## A search among crystals that contain antimony for a chosen minimum direct gap

The task here is to find, among 11 crystals that contain antimony, a crystal whose minimum direct gap is 1.661 eV within 0.090 eV. Each candidate is calculated in turn with PBE in VASP. We begin from the formation energy of the candidates, taken from earlier calculations and given in the table that follows.

| candidate | formation energy (eV/atom) |
|---|---|
| Al5GaSb6 (P31m) | -0.1571 |
| AlSbO4 (P6_3mc) | -1.8436 |
| NaSbTeSe (R3m) | -0.5470 |
| B4Sb3As (P-4m2) | 0.3192 |
| TaSbP4O10 (Pc) | -1.7043 |
| Al5Bi2Sb3 (R3m) | -0.0712 |
| Al4In4Sb3AsP4 (R3m) | -0.2622 |
| Cs2AgSbI6 (Fm-3m) | -0.9457 |
| Li2NbSbO6 (R-3) | -2.1335 |
| LiSbTe2 (R-3m) | -0.4456 |
| KNaNbSbO6 (F-43m) | -2.0439 |

We know from earlier results that, within crystals that contain antimony, a higher formation energy usually comes with a smaller minimum direct gap, and we let this guide the choice. For Li2NbSbO6, the first candidate, the calculation yields 3.131 eV. We are above the target, so a crystal with a higher formation energy comes next. For NaSbTeSe, with -0.5470 eV/atom, the value is 1.179 eV. Drawing a straight line through the last two results, we expect the target near a formation energy of -0.9387 eV/atom. The closest remaining candidate is Cs2AgSbI6 (-0.9457 eV/atom), which yields 1.370 eV. A linear estimate based on the last two points places the target at a formation energy of roughly -1.5531 eV/atom. We therefore calculate TaSbP4O10, whose formation energy of -1.7043 eV/atom is closest, and obtain 1.646 eV. This crystal therefore meets the target of 1.661 eV within the tolerance, and the search ends after four runs.